### Minimum direct gap of KMgF3 (cubic perovskite) as a function of biaxial strain in the (001) plane

The minimum direct gap of KMgF3 (cubic perovskite) was to be brought to 7.211 eV, within 0.010 eV, by choice of the biaxial strain in the (001) plane. The runs used WC in Quantum ESPRESSO 7.5. The set of settings was fixed in advance at 0, +0.8, +1.6 and +2.4 %, so runs could be made at these values only.

The run at 0 % came first and gave 7.469 eV. With the first run already at the end of the available settings and its result too high, only one side was left to search. The run at +0.8 % followed and gave 7.386 eV. From the last two runs, a linear estimate pointed to about +2.49 %. At +2.4 %, the nearest setting available, the result was 7.216 eV. This was within the tolerance, and the search ended after three runs.